The question here is what biaxial strain in the (0001) plane brings the mean nearest-neighbour distance of Si5SnC6 (P3m1) to 1.8962 Å, to within 0.0005 Å. Calculations with PBE+D3 in CP2K 2026.2 answer it. The runs are limited to the following settings: -2.4, -1.6, -0.8 and 0 %.

The first calculation, at 0 %, gives 1.8990 Å.

Stretching a crystal usually moves its atoms apart. Given that the value is too high, -1.6 % is the sensible next setting, and it gives 1.8927 Å.

Drawing a straight line through the last two results puts the target near -0.71 %. I ran the nearest setting, -0.8 %, and got 1.8960 Å.

Good enough. The search ends here, after three runs in total.

For reference, these are all the runs from this search, in the order they were carried out.

```
strain (%)	mean nearest-neighbour distance (Å)
0	1.8990
-1.6	1.8927
-0.8	1.8960
```